Adjusting the change in volume per atom of Zr2HfTiO8 (P-42m) by varying the pressure

To determine the pressure at which Zr2HfTiO8 (P-42m) attains a change in volume per atom of -1.553 %, within 0.200 %, a series of PBE+U calculations was carried out in VASP. Calculations are available only at 2.5, 5, 7.5 and 10 GPa, so the search is confined to these settings.

A first run at 10 GPa produces -4.208 %. With the first run placed at one end of the range of settings and its result too low, the remaining candidates all lay on one side, and the following run, at 7.5 GPa, gave -3.234 %.

Drawing a straight line through the last two points suggests a setting of about 3.2 GPa. The calculation at 2.5 GPa, the nearest possible value, gives -1.138 %. Since the target falls between the values obtained at 2.5 GPa and 7.5 GPa, the setting 5 GPa is tried next, yielding -2.218 %. No available setting meets the target of -1.553 % within the tolerance. It falls between the results of the adjacent settings 2.5 GPa and 5 GPa, of which 2.5 GPa comes closest with -1.138 %. Linear interpolation between them places the target at roughly 3.5 GPa.